Screening of crystals of three elements for a given effective electron mass

Among 11 crystals of three elements, we searched for one with an effective electron mass of 0.15 mₑ to within 0.02 mₑ. Each candidate was calculated in turn with r2SCAN as implemented in GPAW.

The table below lists the minimum direct gap of each candidate, taken from earlier calculations.

| candidate | structure | minimum direct gap (eV) |
|---|---|---|
| ZrHfO4 | Pmmn | 4.80 |
| Si3SnO8 | P3m1 | 3.96 |
| Ge2N2O | Cmc2_1 | 3.54 |
| Ga2HgS4 | Ama2 | 1.05 |
| Na3InF6 | Fm-3m | 5.74 |
| CdPbSe2 | P6_3mc | 1.61 |
| Sr2ZnN2 | I4/mmm | 1.13 |
| LiCdF3 | cubic perovskite | 5.33 |
| BaNaF3 | cubic perovskite | 6.79 |
| YAlAs2 | P3m1 | 1.76 |
| Ca4Bi2O | I4/mmm | 1.50 |

Among crystals of three elements, a larger minimum direct gap mostly goes with a larger effective electron mass, according to earlier results. We use this to guide the search.

The first candidate was Ge2N2O, with an effective electron mass of 0.32 mₑ. The value was too high. The next candidate, YAlAs2, has a smaller minimum direct gap of 1.76 eV, and it gave 0.14 mₑ. It is therefore the crystal that was looked for. The search required two runs.